Using PBEsol in VASP 6.6.1, I vary the biaxial strain in the (001) plane until the density of Cr6InSi (Pm-3) is 7.60 g/cm³ to within 0.02 g/cm³. My runs have to be done at one of -2, -1, 0, +1 and +2 %.

At 0 % the result is 7.69 g/cm³.

The current value is too high, and stretching a crystal usually lowers its density. That points me to +1 %, which came out at 7.59 g/cm³. Good enough: the result is within tolerance, and I made two runs in total.